**What strain along [11-20] under uniaxial stress gives SnS2 (P6_3mc) the transverse strain we want?**

At which strain along [11-20] under uniaxial stress does the transverse strain of SnS2 (P6_3mc) reach 0.287 %, give or take 0.060 %? Calculations with rev-vdW-DF2 in Quantum ESPRESSO 7.5 can answer that. The possible settings are -2, -1, +1 and +2 %. Runs at other values are not an option.

The first run, at +2 %, gives -0.575 %.
With the current value too low, we can use a simple physical fact. A crystal that is stretched in one direction usually shrinks across it. Following this, the search moves to +1 % and obtains -0.283 %.
The linear estimate from the last two runs is about -1.0 %. The nearest setting to that is -1 %, and the run there gives 0.279 %.
That is close enough, and the search ends.